Which of 9 elemental crystals has a maximum atomic spin moment of 2.107 μB, within 0.070 μB? The maximum atomic spin moment is calculated for one candidate at a time with PBEsol in the unnamed code. The following table gives the volume per atom of the candidates, as obtained in earlier calculations.

| candidate | volume per atom (Å³) |
|---|---|
| Ni (R-3m) | 10.404 |
| Ni (hcp) | 10.408 |
| Er (hcp) | 30.657 |
| Mn (bcc) | 10.384 |
| Fe (I4/mmm) | 10.169 |
| Co (Fd-3m) | 10.993 |
| Co (P6_3/mmc) | 10.389 |
| Fe (bcc) | 10.836 |
| Gd (hcp) | 31.342 |

Previous results for elemental crystals point to a common trend, in which candidates with a larger volume per atom mostly have a larger maximum atomic spin moment. This trend is used to pick the next candidate.

For the first candidate, Er, the calculation gives 2.332 μB. Because the value is too high, the search turns to Fe (bcc), which has a smaller volume per atom (10.836 Å³). The calculation gives 2.136 μB. This crystal is the one that was looked for, so the search ends here.